# Screening crystals of space group I-4m2 that contain sulfur for a target lattice thermal conductivity at 300 K

Aim: among 8 crystals of space group I-4m2 that contain sulfur, find one with a lattice thermal conductivity at 300 K of 18.38 W/(m K), within 0.70 W/(m K). Candidates are calculated one by one with PET-MAD-S 1.6 in UPET. Candidates and their transverse speed of sound from prior calculations:

```
candidate	transverse speed of sound (km/s)
Mg2Zn3SeS4	2.757
Zn3Cd2SeS4	2.219
Zn3Be2SeS4	3.359
MgZn2SeS2	2.708
MgHg4S5	1.449
MgZn4S5	2.893
Cd3SeS2	1.707
Cd2HgSeS2	1.527
```

Guide for the search: in crystals of space group I-4m2 that contain sulfur, earlier results pair a higher transverse speed of sound mostly with a higher lattice thermal conductivity at 300 K.

1. First run on MgHg4S5: 1.13 W/(m K).
2. Being below the target, this result points to a crystal with a higher transverse speed of sound. MgZn4S5, whose transverse speed of sound is 2.893 km/s, gives 19.49 W/(m K).
3. From a linear estimate the target lies at a transverse speed of sound of about 2.806 km/s. Mg2Zn3SeS4, with 2.757 km/s, comes nearest of those left and gives 14.51 W/(m K).

Search ended without a match after three runs. From the results so far and the search rule, the wanted crystal should have a transverse speed of sound between 2.757 km/s and 2.893 km/s, but no untried candidate falls in that range. Closest result: MgZn4S5, at 19.49 W/(m K).